Calculations with PBEsol in VASP were used to find the biaxial strain in the (001) plane at which the band gap of SrTiO3 (cubic perovskite) is 1.669 eV, within 0.007 eV. Only 0, +1, +2 and +3 % can be run, and nothing in between.

A first run at +2 % yields 1.712 eV. That is too high, and one run does not show which direction helps, so I ran 0 % as well: 1.812 eV. The last two runs, joined by a straight line, reach the target at roughly +2.9 %. At +3 %, the nearest possible setting, the result is 1.670 eV. The target was 1.669 eV, and this result is within the tolerance, which ends the search.